Crystal selection by elastic constant C12 among crystals of space group P-4m2 that contain oxygen

Among 10 crystals of space group P-4m2 that contain oxygen, a crystal with an elastic constant C12 of 63.78 GPa (tolerance 8.00 GPa) is sought. Each candidate is calculated separately with SevenNet-0 in SevenNet. The formation energy of each candidate, known from earlier calculations, is listed below.

```
candidate   formation energy (eV/atom)
MgZnCd2O4                        −1.53
HfNbO4                           −2.91
Rb3K3Cu2O2                       −0.38
Rb3K3Ag2O2                       −0.58
HfTaO4                           −2.95
ZrHfNb2O8                        −2.86
MgCdO2                           −1.82
TiNbO4                           −2.65
ZnCuO2                           −0.92
Zr2HfNbO8                        −3.12
```

Among crystals of space group P-4m2 that contain oxygen, a higher formation energy has mostly gone with a lower elastic constant C12 in earlier results. The next candidate is chosen on this basis. Run 1, ZrHfNb2O8: 189.30 GPa. The value is too high. MgZnCd2O4, with its higher formation energy of −1.53 eV/atom, is calculated next and yields 62.84 GPa. This crystal meets the criterion, which concludes the search.